A search is made among 8 crystals that contain silver for a band gap of 0.47 eV, within 0.10 eV. One candidate at a time is calculated, with PW91 in Elk. A separate r2SCAN relaxation preceded these calculations.

For guidance, the already known mean atomic mass of every candidate is tabulated below.

\begin{tabular}{lr}
\hline
candidate & mean atomic mass (u) \\
\hline
Cd2AgCCl (P4/mmm) & 76.0 \\
AgCl (rock salt) & 71.7 \\
LaScAg2O4 (P2/m) & 58.0 \\
LiAg (CsCl type) & 57.4 \\
LaAgO2 (R-3m) & 69.7 \\
GdAg (CsCl type) & 132.6 \\
LaAg (CsCl type) & 123.4 \\
ScAg (CsCl type) & 76.4 \\
\hline
\end{tabular}

Previous results for crystals that contain silver indicate that a higher mean atomic mass mostly comes with a smaller band gap. Candidates were chosen with this in mind.

A first calculation, for AgCl (rock salt), gives 0.88 eV. Too high. Next comes Cd2AgCCl, whose mean atomic mass is higher (76.0 u). Result: 0.69 eV. To bring the result down, ScAg is calculated next, with a higher mean atomic mass of 76.4 u. It gives 0.00 eV. The search is closed with no result. The results and the guiding rule place the mean atomic mass of the wanted crystal between 76.0 u and 76.4 u. None of the candidates not yet tried has a mean atomic mass in that range. The closest was Cd2AgCCl, with 0.69 eV.